The question here is which biaxial strain in the (0001) plane gives BaGeF6 (R-3m) a volume per atom of 14.853 Å³, within 0.030 Å³. I calculated it with MACE-MPA-0 in MACE. The only settings available for runs are 0, +0.8, +1.6 and +2.4 %.

Starting at 0 %, I get 14.650 Å³.

The result so far is too low. Since stretching a crystal usually gives it more volume, I moved to +0.8 %, which gives 14.838 Å³.

The target of 14.853 Å³ is met within the tolerance, and the search stops.